## Setting the mean nearest-neighbour distance of Si2GeC (R3m) by varying the biaxial strain in the (0001) plane

Using PBE in VASP, we search for the biaxial strain in the (0001) plane at which the mean nearest-neighbour distance of Si2GeC (R3m) equals 2.0443 Å, give or take 0.0005 Å. Calculations are available only at -1, -0.5, 0, +0.5 and +1 %, so the answer has to be one of these settings.

We begin at 0 % and obtain 2.0453 Å.

Because stretching a crystal usually moves its atoms apart and the current value is too high, the search moves to -1 %. The result there is 2.0408 Å.

Since the target falls between the values at -1 % and 0 %, we try -0.5 %, which lies in between, and obtain 2.0427 Å.

So the search ends without a match. Between -0.5 % and 0 % the result passes through 2.0443 Å, but neither setting lands within the tolerance. The nearer is 0 % (2.0453 Å). Interpolating linearly, the target would be met at about -0.19 %.